Choice of strain along [110] under uniaxial stress for a target volume per atom of GaAs (zinc blende)

The aim is to find the strain along [110] under uniaxial stress at which the volume per atom of GaAs (zinc blende) reaches 22.172 Å³, within 0.030 Å³. Calculations with LDA in SIESTA 5.4.2 are used. Calculations are available only at -2.4, -1.2, 0, +1.2 and +2.4 %.

Starting at 0 %, the result is 22.456 Å³. As the value is too high and stretching a crystal usually gives it more volume, the next run uses -2.4 %. The result is 22.161 Å³. This satisfies the target within tolerance, and the search ends. Exactly 22.172 Å³ corresponds, by interpolation, to about -2.31 %.